A minimum direct gap of 5.304 eV, to within 0.100 eV, is the aim of a search among 14 films with (001) faces. Candidates are calculated one at a time with WC in SIESTA 5.4.2.

Values of the mean nearest-neighbour distance, obtained in earlier calculations, are given for each candidate in the following table.

| candidate | crystal structure | film | mean nearest-neighbour distance (Å) |
|---|---|---|---|
| HfTiSeO3(001) | – | 7 Å, Se at the surface | 2.038 |
| Mg3Ge2O5(001) | – | 10 Å, Ge at the surface | 2.076 |
| LaNbO4(001) | I4_1/a | 11.5 Å | 1.962 |
| LiAlO2(001) | P4_12_12 | 4.7 Å | 1.755 |
| Ba2SnO4(001) | I4/mmm | 6.7 Å | 2.294 |
| La4Y2O9(001) | C2/m | 8.8 Å | 2.290 |
| Sr2PbSe3(001) | – | 9 Å, Sr at the surface | 3.043 |
| BaO(001) | rock salt | 11.0 Å | 2.564 |
| PbTe(001) | rock salt | 9.7 Å | 3.159 |
| CdSb(001) | Pbca | 17.1 Å | 2.795 |
| Mg2PbSe3(001) | – | 9 Å, Mg at the surface | 2.863 |
| Ta3N5(001) | Cmcm | 10.2 Å | 1.951 |
| CO2(001) | P4_12_12 | 7.1 Å | 1.334 |
| SnO2(001) | rutile | 6.4 Å | 2.018 |

Among films with (001) faces, a smaller minimum direct gap is mostly seen where the mean nearest-neighbour distance is larger, according to earlier results. This guides the selection.

As the first candidate, Ta3N5(001) is calculated, and its minimum direct gap comes out as 1.298 eV.

The result falls short of the target, and a candidate with a smaller mean nearest-neighbour distance is therefore chosen, namely CO2(001) (1.334 Å). It yields 5.264 eV.

CO2(001) meets the target with 5.264 eV, after two runs.